The question to be answered is which of 14 crystals that contain cobalt has a volume per atom of 10.91 Å³, within 0.20 Å³. The volume per atom is calculated for one candidate at a time with SevenNet-0 in SevenNet 0.13.0.

Values of mean atomic mass, already available for all candidates, are listed here.

```
candidate           mean atomic mass (u)
FeCoNi2B2 (Fmm2)                      42
Fe6Co2Ni3Pt (Pm)                      69
MnCoO3 (R-3)                          32
Co4Ni5Cu3 (Pmm2)                      60
FeCoPt (Imm2)                        103
AlCoAgRu (F-43m)                      74
Co5Cu3 (R-3m)                         61
MnFeCo3Ni3 (P-4m2)                    58
Zr3Co3SiGe2 (P-6)                     69
CoMo (Pmma)                           77
Co3Sn2S2 (R-3m)                       68
Fe2Co3Ni3 (R-3m)                      58
CoCuSbP (P3m1)                        69
CoRh (P-3m1)                          81
```

Among crystals that contain cobalt, a higher mean atomic mass has mostly been found to go with a larger volume per atom. The choice of candidates is guided accordingly.

The first candidate chosen is FeCoNi2B2. Its volume per atom is calculated as 8.82 Å³.

As the result is too low, Fe2Co3Ni3 is taken next, its mean atomic mass of 58 u being higher. The calculation gives 10.88 Å³.

This crystal meets the target within the tolerance, and no further candidates are examined after two runs.